## Band gap of WMoS4 (single layer) as a function of strain along the line at right angles to a shortest lattice vector under uniaxial stress

We search for the strain along the line at right angles to a shortest lattice vector under uniaxial stress that brings the band gap of WMoS4 (single layer) to 1.47 eV within 0.02 eV, using LAK in VASP 6.6.1. The structures are relaxed with PBE first and then used as they are. The available runs cover 0, +1.5, +3 and +4.5 % and no settings in between.

The first run, at 0 %, gives 1.87 eV. The search opens at the extreme end of the range, and the result there is too high. That leaves settings on one side only. We run +1.5 % next and obtain 1.73 eV. A linear estimate from the last two results points to roughly +4.3 %, so the next run goes to +4.5 %, the closest available setting, and returns 1.47 eV. The result lies within the tolerance, which ends the search after three runs.